The question is which biaxial strain in the (001) plane brings the density of HfTiO4 (P2_1) to 7.92 g/cm³, within 0.01 g/cm³. Each run uses PBEsol in VASP 6.6.1. Available settings for runs: -2.25, -1.5, -0.75 and 0 %, and none in between.

At 0 %, the result is 7.72 g/cm³. The current value is too low. As stretching a crystal usually lowers its density, the search steps to -0.75 % and obtains 7.79 g/cm³. On a straight line through the last two points, the target lies at about -2.14 %. A run at the nearest setting, -2.25 %, gives 7.93 g/cm³. The result lies within tolerance, and the search is complete after three runs.